## Matching a required substitution energy within a set of tin-doped crystals

Among 13 tin-doped crystals, a crystal with a substitution energy of 4.99 eV, within 0.10 eV, was sought. Candidates were calculated one after another using PBEsol in the unnamed code.

For each candidate, change in volume per atom was available from earlier calculations and is shown here.

| candidate | crystal structure | defect | change in volume (%) |
|---|---|---|---|
| Al3Pt2 | P-3m1 | Sn-doped, −0.8% biaxial strain in the (0001) plane, cell of 45 atoms | 0.59 |
| Zr5Ge3 | P6_3/mcm | Sn-doped, cell of 32 atoms | 1.25 |
| V5S4 | I4/m | Sn-doped, cell of 27 atoms | 4.24 |
| InB2N3 | P3m1 | Sn-doped, cell of 48 atoms | 0.11 |
| GaTe | rock salt | Sn-doped, cell of 54 atoms | 0.97 |
| Al2GaInN4 | P-42m | Sn-doped, +1% biaxial strain in the (001) plane, cell of 32 atoms | 1.96 |
| GaInAs2 | R3m | Sn-doped, cell of 28 atoms | 2.44 |
| Ga2Mo2C | P6_3/mmc | Sn-doped, cell of 40 atoms | 1.29 |
| Al6Ge5 | R-3c | Sn-doped, cell of 44 atoms | 1.22 |
| ThRu2Ge2 | I4/mmm | Sn-doped, cell of 25 atoms | 1.81 |
| TiSi | Pnma | Sn-doped, cell of 32 atoms | 2.23 |
| Si4GeC3 | Amm2 | Sn-doped, cell of 32 atoms | 1.56 |
| Ti5Se4 | I4/m | Sn-doped, cell of 27 atoms | 2.61 |

Among tin-doped crystals, a larger change in volume per atom had mostly gone with a higher substitution energy in earlier results, and the choice was guided by this. For the first candidate, Sn-doped GaTe, the calculated substitution energy was 0.20 eV. To bring the value up toward the target, Sn-doped V5S4 was taken next for its larger change in volume per atom of 4.24 %. The result was 4.99 eV. The tolerance was met with this crystal, and the search ended.